Finding the share of In replaced by Ga at which InTlSe2 (I4/mcm) reaches a target lattice parameter a

The question here is at which share of In replaced by Ga the lattice parameter a of InTlSe2 (I4/mcm) reaches 8.1336 Å, within 0.0020 Å. Calculations with r2SCAN in VASP 6.6.1 are used to answer it. Only the settings 0, 25, 50, 75 and 100 % were available for the runs.

Starting at 25 %, the calculation gives 8.1711 Å. One run does not reveal in which direction a lower value lies, so a second run is made at 75 %. The result is 8.1489 Å.

The last step went the right way but not far enough, so the next run is at 100 %, further on. It gives 8.1331 Å. Here the tolerance is met, and the search stops after three runs in total. Between the runs, interpolation places exactly 8.1336 Å at about 99.2 %.